Calculations with PET-MAD-S 1.6 in UPET are used to find out which share of S replaced by Se brings the lattice parameter b of PtSnS4 (single layer) to 6.3169 Å, to within 0.0100 Å. It should be kept in mind that runs are possible only at 0, 25, 62.5, 87.5 and 100 %.

A first run is made at 0 %, and it gives 6.2504 Å. Since the first result was too low and it came from the setting at the very end of the range, the search had to move in the only direction left. This led to 62.5 %, which gave 6.4229 Å. A linear estimate from the last two runs gives about 24 %. The next run is therefore made at 25 %, the nearest available setting, and gives 6.3185 Å. The result is within the tolerance, so the search is complete after three runs.